Using r2SCAN in VASP, we calculate the effective electron mass of candidates from a set of 14 crystals of space group Pm-3m, one at a time, until one lies within 0.01 mₑ of 0.18 mₑ.

Earlier calculations give the band gap for each of the candidates, as listed below.

| candidate | band gap (eV) |
|---|---|
| Na3AuO | 1.357 |
| Ca3AsCl3 | 2.185 |
| K3BrO | 1.354 |
| Al3InN4 | 2.720 |
| SrPb3S4 | 0.795 |
| Sr3PbS4 | 1.763 |
| BaMg3O4 | 0.813 |
| Li12BiSb3 | 0.868 |
| K4ICl3 | 5.216 |
| NaLi3I4 | 4.916 |
| K4I3Cl | 4.742 |
| Ca3BiCl3 | 2.162 |
| Sr3CaSe4 | 2.617 |
| Li8TeO3 | 2.267 |

Earlier results for crystals of space group Pm-3m show that those with a larger band gap mostly have a larger effective electron mass. We use this to guide the choice.

For Li12BiSb3, the first crystal we try, the result is 0.32 mₑ. The value is above the target, so we go to a smaller band gap. SrPb3S4, with 0.795 eV, gives 0.18 mₑ. This is the crystal we were looking for, so the search stops here.